**Selection of a crystal by formation energy from crystals of space group I-42d**

Which of 11 crystals of space group I-42d has a formation energy of −3.03 eV/atom within 0.09 eV/atom is determined by MACE-MPA-0 calculations in MACE 0.3.16, one candidate at a time. Earlier calculations give the mean nearest-neighbour distance of each candidate, listed below.

```
candidate  mean nearest-neighbour distance (Å)
AlAgO2                                    1.94
InCuTe2                                   2.67
MgSiN2                                    1.85
MgSiP2                                    2.34
AgGaS2                                    2.38
AgInTe2                                   2.83
SiO2                                      1.63
SiSn3                                     2.83
B2TeC                                     1.87
MgSiAs2                                   2.45
ScCuS2                                    2.38
```

Earlier results for crystals of space group I-42d show that those with a larger mean nearest-neighbour distance mostly have a higher formation energy, which guides the choice.

First, MgSiP2 is calculated: −0.44 eV/atom. The value is above the target. A candidate with a smaller mean nearest-neighbour distance, SiO2 at 1.63 Å, gives −2.98 eV/atom. With the target of −3.03 eV/atom met within tolerance, this crystal ends the search. In total, two runs were made.